Of 11 films with (110) faces, one with an ionisation energy of 6.6 eV, within 0.1 eV, is sought. Each candidate is calculated in turn with PBE+D3(BJ) in VASP 6.6.1. Structures: relaxed with PBEsol before these calculations. The table lists the band gap of each candidate as obtained in earlier calculations.

```
candidate       crystal structure                     film  band gap (eV)
NaI(110)                        –  11 Å, Na at the surface          3.190
Sn2SeS3(110)                 Imm2                   10.5 Å          0.709
TlCuSe2(110)                I-42d                    8.3 Å          0.199
Na2BrCl(110)               P4/mmm                   14.4 Å          4.654
CuCl(110)                       –   9 Å, Cl at the surface          1.187
AgAsPI(110)                  Pmm2                    5.5 Å          0.369
LaH3(110)                   Fm-3m                   11.7 Å          0.678
In5Sb2As3(110)                  –  11 Å, Sb at the surface          0.446
CsI(110)                CsCl type                   15.9 Å          3.510
GeSn(110)             zinc blende         10.8 Å, H-capped          0.524
GaCuSe2(110)                I-42d                    7.9 Å          1.125
```

For films with (110) faces, earlier results indicate that band gap and ionisation energy mostly rise together: a larger band gap usually means a higher ionisation energy. The next candidate is picked on this basis. For GeSn(110), the first candidate, the ionisation energy is 4.4 eV. Too low, so a crystal with a larger band gap is next: CsI(110), with band gap 3.510 eV. It gives 4.9 eV. Below the target, so the choice moves to a larger band gap. Na2BrCl(110) (4.654 eV) gives 6.5 eV. The result matches the target 6.6 eV, so this is the crystal looked for. The search stops after three runs.